The target is a heat capacity at 300 K of 25.33 J/(K·mol of atoms), with a tolerance of 0.30 J/(K·mol of atoms). There are 12 crystals of space group R-3m to choose from. Each heat capacity at 300 K comes from a PBEsol calculation in Quantum ESPRESSO.

Each candidate has a known mean atomic mass. These values are listed here.

```
candidate,mean atomic mass (u)
NaTaN2,58
Ca2BrN,44
Zr2VB6,33
CdGeN2,53
SnPbTe2,145
LiGaO2,27
YTlS2,89
LiYS2,40
Hf2TiB6,52
LiCoO2,24
Ti2TaB6,38
LiRhO2,35
```

Candidates are chosen with one trend in mind. In earlier results for crystals of space group R-3m, those with a higher mean atomic mass mostly show a higher heat capacity at 300 K. For YTlS2, the first candidate, the heat capacity at 300 K is 24.18 J/(K·mol of atoms). The result is below the target. The next candidate should have a higher mean atomic mass. That is SnPbTe2, at 145 u, which gives 25.46 J/(K·mol of atoms). This matches the target of 25.33 J/(K·mol of atoms) within the tolerance. The search ends with this crystal.